The task is to find the strain along [0001] under uniaxial stress at which the volume per atom of Ti2AlW2C3 (P3m1) reaches 12.035 Å³, within 0.010 Å³. Calculations with r2SCAN in VASP answer it. Only -2, -1, 0, +1 and +2 % can be used. Other settings are not available for runs.

A first calculation at 0 % gives 11.922 Å³. The value so far is too low. It is known that stretching a crystal usually gives it more volume. The next setting is therefore +2 %. It gives 12.063 Å³. The target lies between the results at 0 % and +2 %. The next run is at +1 %, between them. It gives 11.991 Å³. Settings +1 % and +2 % are adjacent. One result lies above 12.035 Å³ and the other below. Neither falls within the tolerance. The search stops here. The nearest result is 12.063 Å³, from +2 %. A straight-line estimate for the target is about +1.6 %.

Below is the full list of runs. The rows follow the order of the calculations.

| strain (%) | volume per atom (Å³) |
|---|---|
| 0 | 11.922 |
| 2 | 12.063 |
| 1 | 11.991 |